In this exercise, the thickness of a film with (11-20) faces is varied until the ionisation energy of Zn3HgS4 (P3m1) lies within 0.02 eV of 5.80 eV. The ionisation energy is calculated with PBEsol in Quantum ESPRESSO 7.5. Keep in mind that calculations are possible at 3.9, 5.8, 7.7 and 9.6 Å only.

A first calculation at 5.8 Å yields 6.07 eV. At this point the result is too high, but one run cannot show the direction. A second run at 9.6 Å yields 5.80 eV. With this, the result is within the tolerance and we stop after two runs.